### Tuning the mean nearest-neighbour distance of Cu5AgSn2 (Pmm2) through the biaxial strain in the (001) plane

The aim of this part of the work was to locate the biaxial strain in the (001) plane for which the mean nearest-neighbour distance of Cu5AgSn2 (Pmm2) equals 2.6412 Å within a tolerance of 0.0007 Å. The calculations were carried out with r2SCAN in the unnamed plane-wave code. Since runs are possible only at -1.6, -0.8, 0, +0.8 and +1.6 %, the answer is restricted to these values.

Starting at 0 %, we obtain 2.6450 Å. It is known that stretching a crystal usually moves its atoms apart. As the current result was too high, this pointed to −0.8 % as the next setting, and the run there gave 2.6414 Å. This is close enough to the target of 2.6412 Å to fall within the tolerance, which ended the search.